We search for the strain along [010] under uniaxial stress that brings the volume per atom of AlSb (Cmcm) to 23.25 Å³ within 0.04 Å³, using PBEsol in VASP 6.6.1. Runs are available at -3, -1.5, 0, +1.5 and +3 % and at no other setting.

A first calculation at -1.5 % gives 22.85 Å³. It is known that stretching a crystal usually gives it more volume. As the present result is too low, the search continues with 0 % and finds 22.98 Å³. A straight line through the last two runs reaches the target at about +3.1 %. The nearest available setting, +3 %, gives 23.39 Å³. The last two runs define a straight line that hits the target at about +2.0 %. We calculate at the nearest available setting, +1.5 %, which gives 23.17 Å³. The search ends without a suitable setting. The target of 23.25 Å³ lies between the results for +1.5 % and +3 %, which are neighbours, but neither falls within the tolerance. The closest is +1.5 %, with 23.17 Å³, and a straight line between the two results reaches the target at about +2.0 %.